Setting the share of Se replaced by S to reach a wanted volume per atom for GaCuSe2 (I-42d)

Let us find the share of Se replaced by S at which GaCuSe2 (I-42d) reaches a volume per atom of 19.77 Å³, to within 0.20 Å³. We try settings one at a time, calculating each with the unnamed code at the PBEsol level. For this exercise, a calculation can be done at 0, 25, 50, 75 and 100 %, but not in between or beyond these values.

The first run, at 0 %, gives 21.47 Å³. We began at one end of the range and got a value above the target. The search can only continue in one direction now. Trying 25 % gives 20.62 Å³.

A linear estimate from the last two runs puts the target at roughly 50 %. The nearest setting we can use is 50 %, which gives 19.80 Å³. That meets the target: at 50 %, the value is 19.80 Å³, which is close enough to 19.77 Å³. The search took three runs.

All of the runs so far are collected in the following table, listed in the order they were made.

| share replaced (%) | volume per atom (Å³) |
|---|---|
| 0 | 21.47 |
| 25 | 20.62 |
| 50 | 19.80 |